**Finding the biaxial strain in the (001) plane that sets the density of SrHfAl2O6 (Imm2)**

Target: a density of 6.45 g/cm³ ± 0.02 g/cm³ for SrHfAl2O6 (Imm2). Setting varied: biaxial strain in the (001) plane. Method: MACE-MPA-0 in MACE. Runs are available only at -1.6, -0.8, 0, +0.8 and +1.6 %.

The first run, at 0 %, gives 6.51 g/cm³. The current value is too high, and stretching a crystal usually lowers its density. This points to +0.8 % as the next setting. It gives 6.44 g/cm³. The result matches the target of 6.45 g/cm³ within the tolerance, so the search stops after two runs. Interpolation gives about +0.686 % as the setting for exactly 6.45 g/cm³.